This section searches 12 crystals of three elements for a crystal with a band gap of 2.70 eV, allowing a deviation of 0.20 eV. Calculations with PW91 in Elk 10.4.9 are carried out for one candidate after another. All structures had first been relaxed using PBE, and these calculations start from the relaxed geometries.

The table lists each candidate together with its mean atomic mass, which is already known.

```
candidate     structure  mean atomic mass (u)
Na4LiBr5         I4/mmm                    50
Ga2AsP            P-4m2                    61
Ti2CuAg            P4mm                    67
LiMgBi     half-Heusler                    80
PbSnS2           P4/mmm                    98
GaAgSi     half-Heusler                    69
AlInP2             P3m1                    51
ZrPtSi     half-Heusler                   105
ZrCo6Ge6         P6/mmm                    68
HfTiGe2            Pmma                    93
K4NaCl5            R-3m                    36
RbTaO3             Amm2                    63
```

Earlier results for crystals of three elements show that those with a higher mean atomic mass mostly have a smaller band gap. This guides the choice of candidates.

1. Starting with Ga2AsP, the search obtains a band gap of 0.75 eV.
2. The result lies below the target, so the search turns to K4NaCl5, whose mean atomic mass of 36 u is lower. Its calculated value is 4.98 eV.
3. The last two results, joined by a straight line, indicate a mean atomic mass of about 49 u. The next candidate is therefore Na4LiBr5, whose mean atomic mass of 50 u is closest, and the calculation gives 4.06 eV.
4. The result lies above the target, so the search turns to AlInP2, whose mean atomic mass of 51 u is higher. Its calculated value is 1.42 eV.

The interval from 50 u to 51 u is where, according to the results and the guiding rule, the mean atomic mass of the wanted crystal should lie. None of the candidates not yet computed falls inside it, and the search therefore ended without a result. Its closest approach was AlInP2, at 1.42 eV.